How the density of BaCaLuAsO6 (P4_2/mmc) depends on biaxial strain in the (001) plane: status of the search

The question for BaCaLuAsO6 (P4_2/mmc) is at which biaxial strain in the (001) plane its density reaches 6.720 g/cm³, within 0.010 g/cm³. I am answering it with PBE calculations in VASP. Runs are possible only at -1, 0, +1 and +2 %, so the answer has to come from these settings.

My first calculation was at 0 %. The result is 6.623 g/cm³.

The value so far was too low. Since stretching a crystal usually lowers its density, I moved to −1 %, on the side this points to, and obtained 6.717 g/cm³.

With that, the target of 6.720 g/cm³ is met within the tolerance, after two runs in total.